Finding the strain along [1-100] under uniaxial stress that gives Zr3Hf2N5 (R-3m) a chosen density

Using PBEsol in VASP, I searched for the strain along [1-100] under uniaxial stress at which Zr3Hf2N5 (R-3m) has a density of 10.112 g/cm³, within 0.010 g/cm³. The answer has to come from runs at -2.4, -1.2, 0, +1.2 and +2.4 %, as I cannot run at any other setting.

The first run, at 0 %, gives 10.014 g/cm³. So far the value is too low. Since stretching a crystal usually lowers its density, I moved to -2.4 %, which gives 10.117 g/cm³. This is within the tolerance, so I ended the search here.